**Matching a target volume per atom among crystals of space group Cmmm**

The aim is to find, among 9 crystals of space group Cmmm, one whose volume per atom is 27.15 Å³ within 0.70 Å³. Candidates are done one at a time, with PBEsol in the unnamed code.

The mean atomic mass of each candidate is listed below. These values are already known.

| candidate | mean atomic mass (u) |
|---|---|
| TaBiSe4 | 118 |
| ZrHfTi2N2 | 66 |
| BiSbSe4 | 108 |
| Al3Fe5 | 45 |
| ZrSi3O8 | 25 |
| Ti4C3 | 33 |
| NbBiSe4 | 103 |
| PdPt3 | 173 |
| ZrV | 71 |

The candidates are crystals of space group Cmmm. In earlier results for such crystals, a higher mean atomic mass mostly went with a larger volume per atom. This rule guides the search.

The first calculation, for Ti4C3, gives 11.24 Å³.

That is too low. The next candidate has a higher mean atomic mass. It is BiSbSe4, at 108 u, and it gives 29.75 Å³.

The linear estimate from the last two results is a mean atomic mass of about 97 u. Among the remaining candidates, NbBiSe4 is nearest, with 103 u. The result is 27.46 Å³.

This is the crystal that was sought. The search ends.